Our goal here: a density of 4.70 g/cm³ for LaVO4 (I4_1/amd), within 0.01 g/cm³, by choosing the right pressure. All runs are done with CHGNet 0.3.0 in the chgnet package. Calculations are limited to this set: 0, 1.5, 3 and 4.5 GPa.

The first run, at 0 GPa, gives 4.51 g/cm³. It helps to remember that pressure raises the density. Our value is too low, so 1.5 GPa is the next setting on the right side, and it gives 4.58 g/cm³. The linear estimate from the last two runs is about 4.1 GPa. At 4.5 GPa, the nearest available setting, we get 4.70 g/cm³. That is close enough to 4.70 g/cm³, and the search ends after three runs.

Below is the full list of runs, kept in the order in which they were made.

| pressure (GPa) | density (g/cm³) |
|---|---|
| 0 | 4.51 |
| 1.5 | 4.58 |
| 4.5 | 4.70 |